The task is to find the pressure for which the density of ReSeO6 (P6/mmm) equals 5.36 g/cm³, allowing 0.01 g/cm³. Runs are done with SevenNet-l3i5 in SevenNet. The available settings are 0, 1.5, 3 and 4.5 GPa. No runs are possible between or beyond them.

First run at 0 GPa: 5.29 g/cm³. The result is too low, and pressure raises the density. Moved to 3 GPa accordingly, which gives 5.43 g/cm³. The last two runs, joined by a straight line, meet the target at roughly 1.5 GPa. Using 1.5 GPa, the nearest available, gives 5.36 g/cm³. This is close enough to 5.36 g/cm³, so the search ends here, after three runs.